# Strain along [100] under uniaxial stress and the volume per atom of MgSiO3 (P2_1/c)

We seek the strain along [100] under uniaxial stress at which MgSiO3 (P2_1/c) has a volume per atom of 10.44 Å³, within 0.01 Å³. The answer comes from PBEsol calculations in the unnamed code. Only the settings 0, +1.2, +2.4 and +3.6 % are available for runs.

We start at +3.6 %. The result is 10.59 Å³. The current result is too high. Because stretching a crystal usually gives it more volume, the search turned to +1.2 %, which gave 10.49 Å³. A straight line through the last two runs reaches the target at about 0.0 %. The nearest available setting is 0 %. It gives 10.44 Å³. The result lies within the tolerance. No further runs are needed.

The runs are collected below in the order in which they were done.

| strain (%) | volume per atom (Å³) |
|---|---|
| 3.6 | 10.59 |
| 1.2 | 10.49 |
| 0 | 10.44 |